Out of 15 crystals that contain indium, we want the one with a maximum zone-centre phonon frequency without LO shift of 697.42 cm⁻¹, within 20.00 cm⁻¹. Calculations use PBE in the unnamed plane-wave code and treat one candidate at a time.

From earlier calculations we have the following values of bulk modulus for the candidates.

```
candidate	bulk modulus (GPa)
Ga3In2As5 (C2)	55
Sc3In2N5 (R-3m)	183
Al3InO6 (R3)	200
AlGaIn2S6 (R3)	79
GaIn5Pt3 (I-4m2)	92
Mg3ZnIn2 (P-62m)	40
InMo3Te3 (P6_3/m)	33
GaInBAs3 (P3m1)	65
GaIn2SbAs2 (P-3m1)	57
ScInN2 (P3m1)	130
In3BAs2P2 (R3m)	61
InSb (wurtzite)	37
InAuSb2 (P-4m2)	44
AlInBiAs (R3m)	43
Sc3InB (Pm-3m)	78
```

Among crystals that contain indium, a higher bulk modulus has so far mostly gone with a higher maximum zone-centre phonon frequency without LO shift. This guides the choice of the next candidate.

For AlInBiAs, the first crystal we calculate, the maximum zone-centre phonon frequency without LO shift is 325.58 cm⁻¹. As the value falls short of the target, the next candidate is chosen with a higher bulk modulus. This is ScInN2 (130 GPa), which yields 549.09 cm⁻¹. Fitting a straight line to the last two results points to a bulk modulus of about 188 GPa. The nearest candidate left is Sc3In2N5 with 183 GPa, and we find 604.56 cm⁻¹. The result is below target, so Al3InO6, with a higher bulk modulus of 200 GPa, is next. It gives 684.88 cm⁻¹. This is the crystal that meets the target of 697.42 cm⁻¹, so the search is complete.